### Share of Ti replaced by V and the distance to the site's neighbours of Ti2N (rutile)

This section determines the share of Ti replaced by V at which the distance to the site's neighbours of Ti2N (rutile) reaches 1.981 Å, within 0.004 Å. The question is answered by calculations with HSE12 in the unnamed code. Results can be obtained at 0, 6.25, 12.5 and 25 %, and at no other settings.

A first calculation is carried out at 0 % and returns 2.056 Å. At the limit of the range the value obtained was higher than required. The search therefore moves inward to 6.25 %, for which the calculation gives 2.012 Å. According to a linear estimate from the last two runs, the target lies at about 10.7 %. The calculation is carried out at 12.5 %, the nearest available setting, and produces 1.997 Å. Drawing a straight line through the two most recent runs gives an estimate of about 19.2 %. Of the available settings, 25 % lies nearest, and the run there gives 1.980 Å. This value lies within the tolerance, and the search concludes.